At which biaxial strain in the (001) plane does the minimum direct gap of WMo3Se4S4 (Pm) reach 1.57 eV, within 0.01 eV? We answer this with HSE06@PBE calculations in GPAW. The crystal structures were relaxed beforehand with PBE+D3(BJ). Runs are restricted to -3, -2, -1 and 0 %, and no other settings can be requested.

The search begins at -3 %, with a result of 1.42 eV.

Since the first run already sat at the end of the range and fell short of the target, only settings on one side are left. Next is -2 %: 1.49 eV.

The last two runs, joined by a straight line, point to about -0.9 %. The closest setting we can use is -1 %, giving 1.55 eV.

Still short of the target, so we continue in the same direction to 0 % and get 1.61 eV.

Neither -1 % nor 0 % gives a result within the tolerance, although the target 1.57 eV lies between them and no setting lies in between. Of the two, -1 % is closer, with 1.55 eV. A linear estimate places the target at about -0.7 %.